Selecting one of the crystals that contain tantalum by its effective hole mass

Which of 9 crystals that contain tantalum has an effective hole mass of 0.89 mₑ, within 0.07 mₑ? The effective hole mass is calculated for one candidate at a time with AM05 in SIESTA 5.4.2. The calculations start from structures that had already been relaxed with r2SCAN. The candidates and their minimum direct gap, as found in earlier calculations, are as follows.

\begin{tabular}{lr}
\hline
candidate & minimum direct gap (eV) \\
\hline
Ta2S5 (C2/c) & 0.5 \\
Ba3Ta2PbO9 (P6\_3/mmc) & 3.2 \\
LuTaO4 (P2/c) & 4.3 \\
SrTa2Bi2O9 (I4/mmm) & 2.6 \\
LaLuTaNbO8 (P2) & 3.7 \\
Ba3CaTa2O9 (P6\_3/mmc) & 3.6 \\
Ba3Ta2SnO9 (P6\_3/mmc) & 2.4 \\
Sr2TaInO6 (P4/mmm) & 2.3 \\
Ba3SrTa2O9 (P6\_3/mmc) & 3.8 \\
\hline
\end{tabular}

For crystals that contain tantalum, earlier results suggest that the effective hole mass is mostly larger where the minimum direct gap is larger. The choice of candidates follows this trend. First, SrTa2Bi2O9 is calculated. Its effective hole mass is 1.55 mₑ. Since the value is too high, the search turns to a smaller minimum direct gap, choosing Ba3Ta2SnO9 (2.4 eV). It gives 0.88 mₑ. That matches the target of 0.89 mₑ, and the search stops with this crystal.